**Which of the crystals that contain nitrogen has the wanted density**

Calculations with r2SCAN in the unnamed plane-wave code, done one candidate at a time, were used to find which of 14 crystals that contain nitrogen has a density of 3.468 g/cm³, within 0.200 g/cm³. The table lists the candidates and their mean atomic mass, which is known in advance.

\begin{tabular}{lrr}
\hline
candidate & structure & mean atomic mass (u) \\
\hline
ScAl3N4 & Pm-3m & 22.7 \\
ScHfN2 & P4/mmm & 62.9 \\
CrW3C2N2 & Fmm2 & 81.9 \\
In2PN & Pmn2\_1 & 68.7 \\
SrTiN2 & P-6m2 & 40.9 \\
HgSiN2 & P3m1 & 64.2 \\
HfTi2MoN4 & Pmm2 & 53.3 \\
YAl4GaN6 & C2 & 29.2 \\
AlGa4N5 & R3m & 37.6 \\
Cr2WMoN4 & P2/m & 55.0 \\
V2Ni2N & P4/mmm & 46.7 \\
TiMoCN & P4mm & 42.5 \\
TiTaNbN3 & Amm2 & 60.6 \\
SiC3N4 & Pm & 15.0 \\
\hline
\end{tabular}

Previous results for crystals that contain nitrogen say that a higher mean atomic mass mostly means a higher density, at least within this group. The search relies on that. Starting with TiTaNbN3, the density comes out as 9.616 g/cm³. Too high. Moving to a lower mean atomic mass, I ran ScAl3N4 (mean atomic mass 22.7 u) and got 4.109 g/cm³. Linear estimate from the last two points: mean atomic mass about 18.3 u. Nearest candidate left: SiC3N4 at 15.0 u. Result: 3.348 g/cm³. This crystal meets the target within the tolerance. Total: three runs.